Mg2ZnO3 (P-3m1): dependence of the minimum optical phonon frequency on strain along [0001] under uniaxial stress

The aim is to find the strain along [0001] under uniaxial stress at which the minimum optical phonon frequency of Mg2ZnO3 (P-3m1) equals 130 cm⁻¹ to within 1 cm⁻¹. Calculations were performed with PBE in VASP. Calculations are available only at 0, +1, +2 and +3 %.

At +3 %, the first calculation yields 118 cm⁻¹. An end setting was used first and its value is too low. Only one side is left to search, and +2 % comes next, with 122 cm⁻¹. A straight line through the last two runs reaches the target at about 0.0 %. The nearest available setting is 0 %, which gives 130 cm⁻¹. The deviation from the target of 130 cm⁻¹ is within the tolerance, and the search ends after three runs.